A search over biaxial strain in its plane for a chosen band gap of Bi2Te2S (single layer)

For Bi2Te2S (single layer), the question was at which biaxial strain in its plane its band gap would equal 1.857 eV, to within 0.020 eV. Runs with PBE0@PBE in GPAW 26.7.0 were made to answer it. The crystal structures had been relaxed with PBE before these calculations were made. Runs could be performed only at 0, +1, +2 and +4 %.

The first run, at +4 %, gave 1.625 eV.

Since the first run was at the limit of the range and gave too low a value, every remaining candidate lay on one side of it. The following run used +1 % and returned 1.976 eV.

A straight line through the last two runs reached the target at about +2.0 %. The nearest available setting was +2 %, which gave 1.851 eV.

This met the target within the tolerance, which concluded the search.